**Tuning SiGe5N8 (Pm) to a chosen strain normal to the plane by varying the biaxial strain in the (001) plane**

The question here is at which biaxial strain in the (001) plane the strain normal to the plane of SiGe5N8 (Pm) reaches 1.76 %, within 0.20 %. We answer it with PBEsol calculations in VASP. Runs can be done at -3, -1.5, +1.5 and +3 %, but not at any setting in between or beyond.

At +1.5 %, the first result is -1.21 %.
The value we have is too low, and we know that a crystal that is stretched in a plane usually gets thinner across it. That points us to -3 %. This run gives 2.41 %.
From a straight line through the two latest results, the target should be reached at about -2.2 %. Running at -1.5 %, the nearest option, gives 1.21 %.
Between -3 % and -1.5 %, two neighbouring settings, the result crosses the target of 1.76 %, yet neither result is close enough to count. The best we can offer is -1.5 %, which gives 1.21 %. Linear interpolation places the target near -2.2 %.

Here is the full list of runs, kept in the order in which we made them.

| strain (%) | normal strain (%) |
|---|---|
| 1.5 | -1.21 |
| -3 | 2.41 |
| -1.5 | 1.21 |